Aim: find which of 9 crystals of space group Cmmm has a mean nearest-neighbour distance of 1.904 Å, within 0.020 Å. The mean nearest-neighbour distance is calculated with SevenNet-l3i5 in SevenNet, one candidate at a time. Known mean atomic mass of the candidates:

```
candidate  mean atomic mass (u)
GaInO2                     54.1
CeNi4Si                    67.2
AlWS4                      56.5
SrCu2O3                    43.8
CrGeO4                     31.4
RuPbO4                     62.0
Cr2MoO9                    28.7
Si3GeO8                    23.7
Ta3VC4                     80.2
```

The choice uses a trend seen before in crystals of space group Cmmm. Crystals of this kind with a higher mean atomic mass mostly have a larger mean nearest-neighbour distance.

The first candidate, AlWS4, gives 2.350 Å. The result is too high. Next is a crystal with a lower mean atomic mass: Si3GeO8, with 23.7 u. It gives 1.789 Å. A linear estimate places the target near a mean atomic mass of 30.4 u. The next candidate is CrGeO4 (31.4 u), the closest of those remaining, with a result of 1.901 Å. This is the crystal we were looking for. No further candidate is needed.